At what pressure does ZrTa2NbN4 (Cmmm) reach a density of 11.25 g/cm³, to within 0.01 g/cm³? Calculations with SevenNet-l3i5 in SevenNet can settle this. Only the following settings are available for the runs: 0, 1.5, 3 and 4.5 GPa.

At 0 GPa the result is 11.20 g/cm³.

The value so far is too low. Since pressure raises the density, the next setting to try is 1.5 GPa, and that gives 11.25 g/cm³. That is within the tolerance, so the search stops here.